### Finding the biaxial strain in the (010) plane that gives Al2In2SeS3 (Pm) a chosen minimum direct gap

This search looks for the biaxial strain in the (010) plane that gives Al2In2SeS3 (Pm) a minimum direct gap of 1.88 eV, to within 0.02 eV. Each run is a PBEsol calculation in GPAW. Calculations are available only at -1.5, -0.75, 0, +0.75 and +1.5 %.

At 0 %, the first result is 1.71 eV.

This falls short of the target. A second run is needed to find the direction. At +1.5 %, the value is 1.87 eV.

The result lies within the tolerance. No further runs were needed.